Our task is to find the pressure at which RbBr (rock salt) has a minimum direct gap of 4.20 eV, within 0.03 eV. We shall do this by running PBE+SOC calculations in Quantum ESPRESSO. Only the following settings are available for the runs: 0, 1, 2, 3 and 4 GPa.

The first run, at 0 GPa, gives 4.03 eV. Our first run sat at one end of the range of settings, and the value it gave was too low. The only way forward is towards the other end, so we try 2 GPa next and obtain 4.34 eV. Fitting a straight line to the last two runs puts the target at about 1.1 GPa. Running at the nearest available setting, 1 GPa, we obtain 4.20 eV. That is close enough to the target of 4.20 eV, and we can stop.